## Biaxial strain in the (010) plane as a control on the mean nearest-neighbour distance of Al7Co2Ni5 (P2/m)

For Al7Co2Ni5 (P2/m), we search for the biaxial strain in the (010) plane that yields a mean nearest-neighbour distance of 2.477 Å within 0.001 Å, running MEAM calculations in LAMMPS. Only the settings -1.2, 0, +1.2 and +2.4 % enter the calculations, so the answer must come from among them.

Starting at 0 %, we find 2.461 Å. The search now has a value that is too low. Because stretching a crystal usually moves its atoms apart, it turns to +2.4 %, and this run produces 2.477 Å. The value now falls within the tolerance, which ends the search after two runs.